The question is at which biaxial strain in the (10-10) plane the volume per atom of Si4GeSn2C5 (P3m1) reaches 13.862 Å³, within 0.030 Å³. This can be answered with calculations using PBEsol in GPAW. The set of settings is fixed at 0, +1.2, +2.4 and +3.6 %, and runs outside that set are not possible.

The first run, at 0 %, gives 13.669 Å³.
The value so far is too low. Since stretching a crystal usually gives it more volume, the next setting to try is +1.2 %, which gives 13.867 Å³.
That counts as a match for the target, and the search is finished after two runs.